The search looks among 12 crystals of space group P2/m for one with a formation energy of −1.04 eV/atom, to within 0.10 eV/atom. Candidates are calculated one after the other with PBEsol in Quantum ESPRESSO.

The table below gives the mean atomic mass of every candidate, which is known in advance.

| candidate | mean atomic mass (u) |
|---|---|
| TiV3O8 | 27.39 |
| ScInCu2O4 | 43.86 |
| Sc3Ga2InN6 | 39.43 |
| NiPdTe2Se2 | 96.38 |
| Ta6P5C | 104.38 |
| Ti3WO8 | 37.95 |
| YScN2 | 40.47 |
| FeNiPt2 | 126.17 |
| GaAlP2 | 39.66 |
| FeCoNiPt | 92.14 |
| VWCN | 65.20 |
| YAl2GaN4 | 33.58 |

The choice is guided by a trend seen in earlier results for crystals of space group P2/m: those with a higher mean atomic mass mostly show a higher formation energy.

Starting with Ta6P5C, the formation energy comes out at −0.55 eV/atom.

That is too high, so a crystal with a lower mean atomic mass comes next: FeCoNiPt, whose mean atomic mass is 92.14 u. It gives −0.07 eV/atom.

With FeCoNiPt, the value moved the wrong way despite the rule of thumb, showing that the mean atomic mass alone does not decide the outcome. The search continues from here. To bring the value down, a crystal with a lower mean atomic mass is chosen: VWCN, at 65.20 u. It gives −0.56 eV/atom.

On a straight line through the two latest results, the target corresponds to a mean atomic mass near 38.81 u. Next is Sc3Ga2InN6, the closest of those left at 39.43 u. It gives −1.03 eV/atom.

That matches the target of −1.04 eV/atom, and the search stops with this crystal.